## Adjusting biaxial strain in the (001) plane to reach a set strain normal to the plane for ScInN2 (C2/m)

The aim is to find the biaxial strain in the (001) plane at which the strain normal to the plane of ScInN2 (C2/m) comes to 0.5 %, within 0.1 %, using PBEsol calculations in VASP 6.6.1. The accessible settings are limited to -1.6, -0.8, +0.8 and +1.6 %, and no intermediate values can be run.

At +0.8 %, the first run gives -0.5 %.
At this stage the value is too low. Given that a crystal that is stretched in a plane usually gets thinner across it, -1.6 % is the setting to try next, and it gives 1.0 %.
A straight line through the last two runs reaches the target at about -0.80 %. The nearest available setting is -0.8 %, which gives 0.5 %.
That result lies within the tolerance, so the search stops here after three runs.

In order of execution, the runs discussed so far are summarized below.

<table>
<tr><th>strain (%)</th><th>normal strain (%)</th></tr>
<tr><td>0.8</td><td>-0.5</td></tr>
<tr><td>-1.6</td><td>1.0</td></tr>
<tr><td>-0.8</td><td>0.5</td></tr>
</table>